We used the unnamed code with PBEsol to work out which uniaxial strain along z gave CdIn2Te4 (I-4) an energy above the undeformed crystal of 0.9 meV/atom, allowing 0.2 meV/atom either way. Only the settings +0.75, +1.5, +2.25 and +3 % are admissible for the calculations.

We started at +2.25 % and got 2.1 meV/atom.

Since the energy rises as the crystal is deformed further, and our value was too high, we went to +0.75 % next. It came out at 0.2 meV/atom.

The target lay between the results at +0.75 % and +2.25 %, so the next run was at +1.5 %, between the two. It gave 0.9 meV/atom.

This result was close enough to the target of 0.9 meV/atom, and the search ended after three runs.